Which pressure gives Mg4SiSnO8 (P2/m) a volume per atom of 9.51 Å³, within 0.04 Å³? Calculations with PBE in VASP settle this. Only 0, 3, 6 and 12 GPa are available as settings for the runs.

Our first run uses 0 GPa and returns 10.31 Å³. With the value too high, we turn to 3 GPa, because pressure lowers the volume per atom. This run gives 10.06 Å³. A straight line through the last two points meets the target at roughly 9.6 GPa. At 12 GPa, the nearest setting, we get 9.51 Å³. That is close enough to the target of 9.51 Å³, and the search ends.